Which of 9 films with (11-20) faces that contain selenium has a density of states near the Fermi level of 0.489 states/eV per atom, within 0.020 states/eV per atom? Candidates were calculated one at a time using r2SCAN in VASP 6.6.1. Earlier calculations had given the following values of mean nearest-neighbour distance for the candidates.

| candidate | crystal structure | film | mean nearest-neighbour distance (Å) |
|---|---|---|---|
| HfSe(11-20) | WC type | 8.7 Å | 2.665 |
| ZrHfSe4(11-20) | R-3m | 7.4 Å | 2.640 |
| Ti5Te2Se3(11-20) | – | 8 Å, Te at the surface | 2.530 |
| GaIn2Te2Se(11-20) | P3m1 | 4.2 Å | 2.740 |
| PdTeSe(11-20) | P3m1 | 7.9 Å | 2.578 |
| In2TeSe(11-20) | R-3m | 4.2 Å | 2.794 |
| Cd2SeS(11-20) | R-3m | 5.9 Å | 2.713 |
| NiTeSe(11-20) | P3m1 | 7.5 Å | 2.373 |
| TiSe(11-20) | – | 8 Å, Se at the surface | 2.498 |

Earlier results for films with (11-20) faces that contain selenium showed that those with a larger mean nearest-neighbour distance mostly had a lower density of states near the Fermi level. This trend was used to choose the next candidate. A first calculation for Cd2SeS(11-20) returned 0.268 states/eV per atom. Since the value fell short of the target, PdTeSe(11-20) was chosen for its smaller mean nearest-neighbour distance of 2.578 Å. The result was 0.480 states/eV per atom. The calculation for PdTeSe(11-20) gave 0.480 states/eV per atom, which met the target of 0.489 states/eV per atom. In total, two runs were needed.